To find a crystal among 8 crystals that contain niobium whose density of states near the Fermi level is 0.224 states/eV per atom, within 0.030 states/eV per atom, we run PBE calculations in PySCF 2.15.1 for one candidate at a time. All structures were first relaxed with PBEsol and then used as they were.

We already know the mean atomic mass of every candidate, as the table below shows.

```
candidate  structure  mean atomic mass (u)
NbW2CN2        P-6m2                    83
TaNbMo2         P2/m                   116
Ba2TiNbO6     P4/mmm                    51
TaNbGe          P3m1                   115
TaNbAl2      Heusler                    82
Nb2GeSn        P-6m2                    94
NbN          WC type                    53
NbB             Cmcm                    52
```

For crystals that contain niobium, a higher mean atomic mass mostly goes with a higher density of states near the Fermi level, as earlier results show. We use this to choose among the candidates. The search opens with TaNbGe, whose density of states near the Fermi level is 0.515 states/eV per atom. Since the result is too high, we move to Nb2GeSn, whose mean atomic mass of 94 u is lower. Its result is 0.859 states/eV per atom. Against expectation, Nb2GeSn moved away from the target, a reminder that the mean atomic mass is only a rough guide. Being above the target, this points to a lower mean atomic mass, so we try Ba2TiNbO6 at 51 u. It yields 0.201 states/eV per atom. This crystal is the one we were looking for, found after three runs.